# Ru (hcp): control of the lattice parameter c by variation of the share of Ru replaced by Rh

Runs at different values of the share of Ru replaced by Rh were performed with PBE in VASP in order to bring the lattice parameter c of Ru (hcp) to 4.33 Å, within 0.01 Å. The settings accessible to the calculations are restricted to 0, 25, 50, 75 and 100 %.

Starting at 0 %, the calculation yields 4.29 Å.

A value that was too low was obtained at the extreme setting used first, so that only one side of the range was left to be searched. The calculation with 50 % gave 4.33 Å.

This is within the tolerance of the target, 4.33 Å, and the search was ended after two runs.